Using rVV10 calculations in the unnamed plane-wave code, one crystal at a time, we look among 13 crystals that contain tin for a minimum direct gap of 0.746 eV, within 0.070 eV. Each candidate is listed below together with its mean atomic mass, which is known beforehand.

| candidate | structure | mean atomic mass (u) |
|---|---|---|
| ZnSnO2 | P4/nmm | 54.0 |
| GeSnSb4S8 | C2/m | 66.8 |
| NbSn2BiO6 | Pmm2 | 63.5 |
| GeSnO2 | Cmc2_1 | 55.8 |
| Ge6Sn2Te3Se5 | Pm | 90.7 |
| SnPbO2 | I-4m2 | 89.5 |
| SnSeS | Cm | 76.6 |
| Ge2Sn2TeSe2S | Pm | 87.5 |
| CdSn5S6 | Cmm2 | 74.9 |
| SrZrSnPbO6 | F-43m | 60.1 |
| GeSnS4 | P-3m1 | 53.3 |
| SnTe | Pnma | 123.2 |
| HfGe3Sn2O9 | P4mm | 51.9 |

For crystals that contain tin, earlier results indicate that mean atomic mass and minimum direct gap mostly run against each other. A higher mean atomic mass tends to mean a smaller value of minimum direct gap, and we let this steer the search.

1. For Ge6Sn2Te3Se5, our first candidate, the result is 0.588 eV.
2. The value lies below the target, so the next candidate should have a lower mean atomic mass. We take Ge2Sn2TeSe2S, with 87.5 u, and obtain 0.713 eV.

With this result the search ends, since the crystal matches the target of 0.746 eV.